### Finding the biaxial strain in the (001) plane that gives NaIn (Fd-3m) a target density

Which biaxial strain in the (001) plane brings the density of NaIn (Fd-3m) to 4.353 g/cm³, within 0.005 g/cm³? Calculations with MACE-MPA-0 in MACE can answer this. The available settings are limited to -1.2, 0, +1.2 and +2.4 %, so the answer has to be taken from among these.

At 0 %, the calculation gives 4.426 g/cm³. Because stretching a crystal usually lowers its density, and the current value is too high, the appropriate next step is +1.2 %. The run there gives 4.393 g/cm³. Linearly, the target would be reached at about +2.7 %. The nearest setting available is +2.4 %, and it yields 4.354 g/cm³. That is close enough to the target of 4.353 g/cm³, and the search concludes after three runs.